A target formation energy among crystals that contain magnesium

We want a crystal among 9 crystals that contain magnesium whose formation energy is −1.240 eV/atom to within 0.070 eV/atom. Each candidate is calculated separately with r2SCAN in GPAW. Known values of mean atomic mass for all candidates:

| candidate | mean atomic mass (u) |
|---|---|
| MgTi2Ga (I-4m2) | 47.44 |
| Mg3Zn3Cd2Se8 (Cmm2) | 70.35 |
| BaMgCdTeO6 (F-43m) | 49.76 |
| Mg2Ge2Te3Se2S (Cm) | 76.67 |
| MgCdSiGeO6 (R3) | 33.34 |
| Mg4ZnO5 (C2/m) | 24.26 |
| MgSiAs2O8 (Amm2) | 27.52 |
| SrMgSe2 (P4/mmm) | 67.47 |
| Mg3CdSeS3 (R3m) | 45.06 |

The choice follows a trend from earlier results for crystals that contain magnesium: where the mean atomic mass is higher, the formation energy is mostly higher as well. The search starts with SrMgSe2, which yields −1.748 eV/atom. The result lies below the target. A crystal with a higher mean atomic mass comes next, Mg2Ge2Te3Se2S (76.67 u), and gives −0.447 eV/atom. By a linear estimate, the target corresponds to a mean atomic mass of about 71.06 u. The next candidate is Mg3Zn3Cd2Se8, nearest at 70.35 u, which gives −1.048 eV/atom. The search is complete without a hit. Its guiding rule, applied to the results, places the mean atomic mass of the wanted crystal between 67.47 u and 70.35 u. All untried candidates fall outside this window. The closest value, −1.048 eV/atom, was found for Mg3Zn3Cd2Se8.